Choosing one of the crystals that contain sulfur by its minimum direct gap

Among 10 crystals that contain sulfur, I searched for the one whose minimum direct gap is 1.595 eV, with a tolerance of 0.100 eV. I calculated the minimum direct gap for each candidate in turn using PW91 in FLEUR. Before these calculations, I had relaxed the crystal structures with r2SCAN.

Before calculating anything, I listed the known mean atomic mass of every candidate.

```
candidate            mean atomic mass (u)
BeCd2SeS2 (P3m1)                     62.8
Rb2S (antifluorite)                  67.7
ZnS (wurtzite)                       48.7
ZnCdSeS (P3m1)                       72.2
PbS (rock salt)                     119.6
Sc2BeP2S (P-6m2)                     32.2
MgS (rock salt)                      28.2
Zn4TeSe2S (P3m1)                     72.4
BeS (P4_2/mnm)                       20.5
ZnS (P6_3mc)                         48.7
```

My choice was guided by a trend in earlier results for crystals that contain sulfur: those with a higher mean atomic mass mostly have a smaller minimum direct gap.

The search started with Sc2BeP2S, whose minimum direct gap turned out to be 1.145 eV. The value was too low. I therefore picked BeS, with a lower mean atomic mass of 20.5 u, and got 3.941 eV. From a linear estimate based on the last two results, the target should lie near a mean atomic mass of 30.3 u. The closest remaining candidate was MgS, at 28.2 u, which gave 3.772 eV. In the end, the search gave no crystal in the range I needed. My results and the search rule placed the wanted mean atomic mass between 28.2 u and 32.2 u, and none of the candidates still open to me has a value there. The nearest result I obtained belongs to Sc2BeP2S, with 1.145 eV.